Search among crystals of three elements for a specified longitudinal speed of sound

Using UPET with PET-OMAD-S, 10 crystals of three elements are screened one at a time for a longitudinal speed of sound of 4.2 km/s, within 0.3 km/s.

Known values of the volume per atom, from earlier calculations, are as follows.

```
candidate     structure  volume per atom (Å³)
B3PN2              Imm2                  7.62
Sc3InC            Pm-3m                 18.25
NbWSi4             Cmme                 13.88
Nb3B2C             Amm2                 11.91
Ti3MoN4           P-6m2                  9.48
Ta3NbN4              C2                 10.66
RbAu3Se2          P-3m1                 27.94
LiCdAs     half-Heusler                 20.19
RbScS2             R-3m                 23.49
K4HI3             Pm-3m                 40.22
```

Within crystals of three elements, the volume per atom and the longitudinal speed of sound have tended to move in opposite directions: those with a larger volume per atom mostly have a lower longitudinal speed of sound. This informs the choice.

Run 1: Ti3MoN4, with 9.2 km/s. Too high. Moving to a larger volume per atom, the next candidate is RbAu3Se2 (27.94 Å³), which gives 1.6 km/s. On a linear estimate, the target corresponds to a volume per atom of about 21.62 Å³. Running LiCdAs, the closest remaining candidate at 20.19 Å³, gives 4.0 km/s. The crystal meets the requirement, so no further candidates are checked. Total: three runs.